The thickness of a film with (10-11) faces at which Hf2CN4 (P-3m1) reaches a given ionisation energy

The runs below search for the thickness of a film with (10-11) faces that gives Hf2CN4 (P-3m1) an ionisation energy of 5.812 eV, allowing 0.004 eV either way. They were done with r2SCAN+D3(BJ)-ATM in the unnamed code. Within this data set, results can only be looked up at 5.7, 8.5, 11.3 and 14.2 Å.

The first run, at 14.2 Å, gives 5.732 eV. The first run used a setting at one end of the available range, and its value came out too low. Only settings on one side of it remain, so the next run uses 11.3 Å. It gives 5.734 eV.

The result came closer to the target but did not reach it, so the search continues to 8.5 Å. There the result is 5.771 eV. The last step went the right way but not far enough, so the next run is at 5.7 Å, further on. It gives 5.815 eV. The result is within the tolerance, so the search stops here.